To identify the biaxial strain in the (111) plane giving a maximum atomic spin moment of 3.86 μB (tolerance 0.01 μB) for MnAu (CsCl type), we performed PBE calculations in GPAW at several settings. Runs are available at -3, -1.5, 0, +1.5 and +3 % and at no other settings.

The initial setting of +1.5 % results in 3.83 μB. Since the first value is below the target and its dependence on the setting is not yet known, a second run at -1.5 % was made. The result is 3.76 μB. A straight line through the last two runs reaches the target at about +2.8 %. The nearest available setting is +3 %, which gives 3.86 μB. With the target of 3.86 μB now matched within the tolerance, the search ends after three runs.